# Transverse strain of GeSiC2 (P-6m2) as a function of strain along [11-20] under uniaxial stress

The strain along [11-20] under uniaxial stress is varied until the transverse strain of GeSiC2 (P-6m2) equals -0.18 % to within 0.02 %. Each run is a calculation with rev-vdW-DF2 in VASP 6.6.1. Calculations are available only at the following settings: -1, -0.5, +0.5 and +1 %.

The first run, at +1 %, gives -0.22 %. At this stage the result is too low. It is known that a crystal that is stretched in one direction usually shrinks across it. The search therefore moves to -0.5 %, where the calculated value is 0.10 %. The target lies between the results at -0.5 % and +1 %, so the next run is made at +0.5 %, between the two. It gives -0.10 %. No available setting reproduces -0.18 % within the tolerance. The neighbouring settings +0.5 % and +1 % bracket the target, and the better of them, +1 %, gives -0.22 %. A straight line through both results reaches the target at approximately +0.83 %.